MgZnO2 (P4/mmm): setting minimum direct gap by biaxial strain in the (001) plane

Search over biaxial strain in the (001) plane for MgZnO2 (P4/mmm). Target minimum direct gap: 3.004 eV ± 0.030 eV. Method vdW-DF-cx, program SIESTA. We can compute at -3, -1.5, 0, +1.5 and +3 %, and at no setting in between.

The starting run, at 0 %, yields 2.756 eV. The value is below target. To find the direction, a second run at +3 % gives 2.433 eV.

Straight-line estimate: −2.3 %. Next run at −3 %, the nearest available, returns 3.000 eV. That meets the target of 3.004 eV within tolerance. Search closed after three runs.